The target is a lattice parameter c of 79.139 Å for GeBiSbTe4 (R-3m). A deviation of up to 0.200 Å is acceptable. We change the pressure and calculate with rVV10 in the unnamed plane-wave code. Only the following settings can be chosen for a run: 0, 2, 4 and 8 GPa.

Our starting point is 0 GPa. There the calculation gives 83.372 Å. The current value is too high. Here the physics helps, since pressure usually shortens the lattice parameters. The next setting is therefore 2 GPa. It gives 81.654 Å.

A straight line through the two latest points crosses the target at roughly 4.9 GPa. So we go to 4 GPa, the nearest setting. This gives 80.540 Å. The last two runs define a straight line. That line hits the target near 6.5 GPa. We run at 8 GPa, the nearest setting, and obtain 79.063 Å. This result is within the tolerance. No more runs are needed.